### Ga2AsP (P-4m2): search over biaxial strain in the (001) plane for a target mean nearest-neighbour distance

The question was at which biaxial strain in the (001) plane the mean nearest-neighbour distance of Ga2AsP (P-4m2) came to 2.437 Å, within 0.001 Å. This was answered by SevenNet-l3i5 calculations in SevenNet. The runs were limited to 0, +1, +2 and +3 %. No other settings were possible.

First run at 0 %: 2.412 Å. Since the value was too low and stretching a crystal usually moves its atoms apart, the setting was moved to +2 %. That run gave 2.428 Å.

From a straight line through the last two points, the target lay at about +3.1 %. At +3 %, the nearest available setting, the result was 2.437 Å. That met the target within the tolerance. The search was closed after three runs.